**Search among crystals of space group P2/m for a wanted Fermi velocity**

This search went through 8 crystals of space group P2/m to find one with a Fermi velocity of 3.1 ×10⁵ m/s, within 0.1 ×10⁵ m/s, with the Fermi velocity obtained for each candidate in turn from revTPSS calculations in VASP 6.6.1.

For each candidate, the mean nearest-neighbour distance was available from previous calculations. These values are listed here.

```
candidate,mean nearest-neighbour distance (Å)
RuW3,2.6882
AlCu2Pt,2.5770
TaW3,2.7529
Ni3Pt,2.4592
W3Mo,2.7310
NbW3,2.7517
AlNiCu2,2.4769
NbWMo2,2.7432
```

For crystals of space group P2/m, earlier results had shown that the mean nearest-neighbour distance and the Fermi velocity mostly rose together, with a larger mean nearest-neighbour distance giving a higher Fermi velocity. We relied on this when choosing.

1. First, NbWMo2 was calculated, giving a Fermi velocity of 7.4 ×10⁵ m/s.
2. Since the value was too high, the next candidate had a smaller mean nearest-neighbour distance. This was Ni3Pt, with a mean nearest-neighbour distance of 2.4592 Å, and it gave 3.1 ×10⁵ m/s.

This was the crystal we had been looking for, and the search ended there.